Search over biaxial strain in the (001) plane for a given maximum atomic spin moment of TaCrN2 (P4/mmm)

For TaCrN2 (P4/mmm), the biaxial strain in the (001) plane is varied until the maximum atomic spin moment is within 0.02 μB of 3.26 μB. The runs use HSE06 in VASP. Before the present calculations, each structure was relaxed with PBEsol. No runs can be made at settings other than 0, +1.5, +3 and +4.5 %.

At 0 %, the first calculation gives 2.94 μB. Starting from an extreme setting gave a value that is too low. That leaves settings on one side only, and the next run, with +1.5 %, gives 3.19 μB. Continuing in the same direction, the next run is at +4.5 % and yields 3.26 μB. This meets the target within the tolerance. The search ends after three runs.